At which share of Ba replaced by Pb does the band gap of BaSe (rock salt) reach 1.507 eV, within 0.080 eV? We answer this with calculations using PBEsol in Quantum ESPRESSO. The available settings are 0, 25, 50, 75 and 100 %. Values between them cannot be run.

The first setting tried is 50 %, which gives 0.988 eV. This is too low. One run does not show which direction to go, so a second run is made at 0 %. It gives 1.823 eV. A linear estimate from the last two runs puts the target near 19 %. We use the closest available setting, 25 %. It gives 1.553 eV. The result meets the target of 1.507 eV within the tolerance. The search stops here.